Target: a static permittivity of 13.6 for SiGeO4 (Cmmm), with a tolerance of 0.2. We vary the biaxial strain in the (001) plane and calculate each case with PBEsol in VASP 6.6.1. Only -1.5, 0, +1.5 and +3 % are possible settings for a run here.

Starting from 0 %, we obtain 12.2. Too low, and with a single point the direction is unclear. A second run at +1.5 % gives 13.5. That is inside the tolerance. No further runs are needed.